The aim is to find the strain along [1-100] under uniaxial stress that brings the uniaxial stress of BaSrMn2O6 (P-6m2) to −3.47 GPa, within 0.30 GPa. We answer this with r2SCAN in VASP. The available settings are limited to -2.4, -1.2, +1.2 and +2.4 %.

Our starting point is +1.2 %, with a result of 1.66 GPa. We know that more stretching needs more tensile stress. As the present value is too high, the search continues with −2.4 % and obtains −3.67 GPa. This satisfies the tolerance, and the search concludes. By interpolation, the value would equal −3.47 GPa at approximately −2.26 %.